Tuning the in-plane stress of B3AsN2 (I-4m2) by biaxial strain in the (001) plane

At which biaxial strain in the (001) plane does the in-plane stress of B3AsN2 (I-4m2) equal -8.857 GPa, within 0.900 GPa? The question is answered by PBEsol calculations in Quantum ESPRESSO. The admissible settings for a run are limited to -1.6, -0.8, +0.8 and +1.6 %.

At -0.8 %, the first run yields -4.570 GPa. At this stage the result was too high. It is known that more stretching needs more tensile stress. Accordingly, the search moved to -1.6 %, where the calculated value was -9.429 GPa. As this is within the tolerance of the target value, no further runs were made. The search required two runs.